# Screening of crystals that contain aluminium for a wanted band gap

To identify which of 11 crystals that contain aluminium reaches a band gap of 2.5 eV, within 0.1 eV, the candidates are calculated in turn with LDA (VWN) in FLEUR. All calculations were performed on structures relaxed with PBEsol. Values of the mean atomic mass are known for all candidates and are summarised below.

| candidate | mean atomic mass (u) |
|---|---|
| ScAlIn2O6 (R3) | 39.76 |
| Al2InP3 (I-4m2) | 43.62 |
| AlIr (CsCl type) | 109.60 |
| AlCu6Rh (P-6m2) | 63.90 |
| LiAl3 (Cu3Au type) | 21.97 |
| Al2GaN3 (P3m1) | 27.62 |
| LaYScAlO6 (R3) | 39.57 |
| TiNbAl3NiRu4 (Amm2) | 68.47 |
| Al2Rh (antifluorite) | 52.29 |
| BaHfAl2O6 (P4/mmm) | 46.58 |
| Al4SbP3 (P-43m) | 40.33 |

Earlier results for crystals that contain aluminium indicate that a higher mean atomic mass mostly comes with a smaller band gap, and the candidates are chosen with this in mind. A band gap of 2.0 eV is obtained for the first candidate, BaHfAl2O6. The result falls short of the target, and a candidate with a lower mean atomic mass is therefore chosen, namely LaYScAlO6 (39.57 u). It yields 4.5 eV. From a linear estimate through the last two results, the target corresponds to a mean atomic mass of about 45.18 u. The closest remaining candidate is Al2InP3, with 43.62 u, which yields 1.5 eV. The value lies below the target. The next candidate, ScAlIn2O6, has a lower mean atomic mass (39.76 u) and yields 2.5 eV. The crystal sought is thus found after four runs.